The question addressed here is which biaxial strain in the (0001) plane gives Ti2Pt3Se10 (P-3m1) a volume per atom of 20.224 Å³, to within 0.040 Å³. Runs are carried out with PBE+D3(BJ) in VASP. Runs may be carried out at -2.4, -1.2, 0, +1.2 and +2.4 %, and at no other settings.

Run one is made at 0 % and gives 20.560 Å³. It is known that stretching a crystal usually gives it more volume. With the present value too high, the search therefore moves to -2.4 %, which returns 20.227 Å³. This is within tolerance of the target, so the search ends here.